Our target is a mean nearest-neighbour distance of 2.235 Å for ZrHfPb2O6 (P4/mmm), with a tolerance of 0.002 Å. The quantity to vary is the pressure. Calculations are done with PBE in ABINIT 10.8.3. Runs are possible only at the settings 0, 3, 6 and 9 GPa.

Start with a run at 3 GPa. This gives 2.240 Å. Physics helps here: pressure usually brings the atoms closer together. The current value is too high. So we move to 9 GPa. Its result is 2.216 Å.

The target is enclosed by the runs at 3 GPa and 9 GPa. A run at 6 GPa, inside this range, gives 2.228 Å. We cannot hit 2.235 Å with any available setting. The two neighbours 3 GPa and 6 GPa bracket it, but both fall outside the tolerance. The closer one is 3 GPa, which gives 2.240 Å. By linear interpolation, the target corresponds to about 4.3 GPa.

All runs from this exercise are collected in the following table. The order is the order of calculation.

```
pressure (GPa)	mean nearest-neighbour distance (Å)
3	2.240
9	2.216
6	2.228
```